We want the maximum zone-centre phonon frequency without LO shift of B3As2P (Imm2) to be 740.1 cm⁻¹, give or take 3.0 cm⁻¹. The setting we change is the biaxial strain in the (100) plane. Each run is a PBEsol calculation in VASP. The calculations can be done at 0, +0.8, +1.6 and +2.4 %. No other settings are available.

At 0 %, the first run gives 775.7 cm⁻¹. The first run sat at one end of the settings, and the value was too high. There is nowhere to go but the other way. So the next run uses +0.8 %, which gives 758.6 cm⁻¹.

From the last two runs, a linear estimate puts the target at about +1.67 %. We take +1.6 %, the closest available. It gives 741.5 cm⁻¹. That is within the tolerance, so the search stops here.